A target density of states near the Fermi level among crystals that contain zirconium

Among 10 crystals that contain zirconium, we look for one with a density of states near the Fermi level of 0.674 states/eV per atom within 0.020 states/eV per atom, calculating the density of states near the Fermi level with AM05 in SIESTA for one candidate at a time.

Earlier calculations give the mean nearest-neighbour distance of each candidate, as the following table lists.

```
candidate	mean nearest-neighbour distance (Å)
ZrHf9 (P-6m2)	3.098
ZrHfSiB (P4/mmm)	2.542
ZrTiVSi3 (Amm2)	2.609
ZrAlAg (Imma)	2.796
ZrC (rock salt)	2.334
Zr2InCuAu (Cmmm)	2.695
Sr2ZrNbO6 (P4/mmm)	2.195
ZrCu (P4/nmm)	2.681
Zr2Nb2N3 (I4/mmm)	2.170
ZrHfC2 (I4_1/amd)	2.310
```

The choice follows a trend from earlier results for crystals that contain zirconium: where the mean nearest-neighbour distance is larger, the density of states near the Fermi level is mostly higher as well.

Our first calculation, for ZrCu, gives a density of states near the Fermi level of 0.577 states/eV per atom.

This is too low, so we turn to a crystal with a larger mean nearest-neighbour distance: Zr2InCuAu, with 2.695 Å, which gives 0.663 states/eV per atom.

The value lies within the tolerance, so this is the crystal in question and no further candidates need checking.